**Search among crystals that contain cadmium for a chosen lattice thermal conductivity at 300 K**

We searched 12 crystals that contain cadmium for one with a lattice thermal conductivity at 300 K of 2.19 W/(m K), to within 0.50 W/(m K). Candidates were calculated one after the other with PET-OMat-S in UPET 0.3.1.

The following table lists the Debye temperature of each candidate, taken from earlier calculations.

| candidate | elastic Debye temperature (K) |
|---|---|
| CdAs2O6 (P-31m) | 473.43 |
| MgCdHgSe3 (P3m1) | 179.57 |
| Cd4TeSe3 (P-43m) | 176.16 |
| Cd3HgTe2Se2 (P3m1) | 159.44 |
| HgCdTe2 (P-4m2) | 145.70 |
| Cd2SeS (P3m1) | 198.19 |
| MgZnCd2Se4 (Amm2) | 216.64 |
| CdP2O6 (P-31m) | 611.48 |
| Mg2ZnCdO4 (P3m1) | 410.00 |
| ZnCd2Te2Se (I-4m2) | 178.67 |
| Cd4SeS3 (P-43m) | 211.95 |
| Al4CdAs4Se (R3m) | 328.84 |

Among crystals that contain cadmium, a higher Debye temperature mostly goes with a higher lattice thermal conductivity at 300 K, according to earlier results. This guides which candidate to try next. We started with CdAs2O6, which gives 8.80 W/(m K). Since the result is too high, we moved to a lower Debye temperature and calculated Al4CdAs4Se (328.84 K), obtaining 13.34 W/(m K). The rule of thumb fails for Al4CdAs4Se, whose result lies further from the target. The Debye temperature alone does not determine the outcome, so we proceed with further candidates. Since the result is too high, we moved to a lower Debye temperature and calculated HgCdTe2 (145.70 K), obtaining 1.58 W/(m K). A straight line through the last two results puts the target at a Debye temperature of about 155.20 K. Of the candidates left, Cd3HgTe2Se2 comes nearest (159.44 K), and it gives 1.19 W/(m K). With Cd3HgTe2Se2, the result went the wrong way, which means the Debye temperature is not all that counts. We nevertheless continue the search. Since the result is too low, we moved to a higher Debye temperature and calculated MgCdHgSe3 (179.57 K), obtaining 2.11 W/(m K). That matches the target of 2.19 W/(m K), so this is the crystal sought, found after five runs.